**Search among crystals that contain bromine for a target formation energy**

The formation energy of 16 crystals that contain bromine is calculated one candidate at a time, with PBEsol in VASP 6.6.1, until one reaches -1.250 eV/atom within 0.050 eV/atom.

For each candidate, the mean nearest-neighbour distance from earlier calculations is:

| candidate | structure | mean nearest-neighbour distance (Å) |
|---|---|---|
| AlSnBrN2 | I-4m2 | 2.031 |
| CaCdAsBr | P-6m2 | 2.759 |
| RbSn2AsBr2 | P-6m2 | 3.113 |
| Mg6AsP2Br3 | R32 | 2.641 |
| CsPbBrCl2 | P4/mmm | 3.066 |
| Ag2BrCl | R-3m | 2.762 |
| Rb2SeBr6 | Fm-3m | 2.822 |
| Cu2AuBr3 | P3m1 | 2.411 |
| MgTiPBr | Pmm2 | 2.457 |
| CsPbBr3 | cubic perovskite | 3.179 |
| CsNaPb2Br6 | P4/mmm | 3.157 |
| CsNaGeBr6 | F-43m | 2.685 |
| ZnSnBr6 | R-3 | 2.608 |
| KZrPBr2 | P-6m2 | 2.727 |
| Ag2AuBr3 | Cmcm | 2.685 |
| K4Sb3Br3 | Cm | 3.062 |

Earlier results for crystals that contain bromine show that a larger mean nearest-neighbour distance mostly goes with a lower formation energy. This guides the choice of candidates.

The first candidate is K4Sb3Br3, with a formation energy of -0.941 eV/atom. The value lies above the target, so CsPbBr3 is chosen for its larger mean nearest-neighbour distance, 3.179 Å. It yields -1.398 eV/atom. The last two results, joined by a straight line, suggest a mean nearest-neighbour distance of about 3.141 Å. The nearest candidate still available is CsNaPb2Br6 at 3.157 Å. It gives -1.239 eV/atom. The result is within the tolerance. This crystal is the one sought, found after three runs.